Searching crystals that contain phosphorus for a target density

Among 13 crystals that contain phosphorus, we seek one with a density of 9.00 g/cm³ within 0.20 g/cm³. The calculations use PET-OMAD-S as implemented in UPET, one candidate at a time. We list the candidates together with their known mean atomic masses.

```
candidate   structure  mean atomic mass (u)
Sr3P2O8          R-3m                 34.83
B4AsPN2         P-42m                 22.14
ZnSiP2          I-42d                 38.85
TaNbP2           Pmm2                 83.95
AuPO2            R-3m                 64.99
TaNb3As2P2         Cm                 83.93
FeP2             Pnnm                 39.26
Al5InPN5         P3m1                 29.23
B7PN6           I-4m2                 13.62
AlGa2P3          P3m1                 43.23
Ga4AsP3         P-4m2                 55.84
Al2Ga3AsP4        R3m                 46.20
Ga4P3N           P3m1                 48.23
```

Previous results on crystals that contain phosphorus indicate that the density is mostly higher where the mean atomic mass is higher. The search relies on this trend.

Our first candidate, FeP2, yields 5.30 g/cm³. Since the value is below the target, we try TaNb3As2P2, with a higher mean atomic mass of 83.93 u. This gives 8.52 g/cm³. The result is too low. We therefore pick a crystal with a higher mean atomic mass: TaNbP2, at 83.95 u. It gives 8.99 g/cm³. This crystal is therefore the one sought, and the search ends.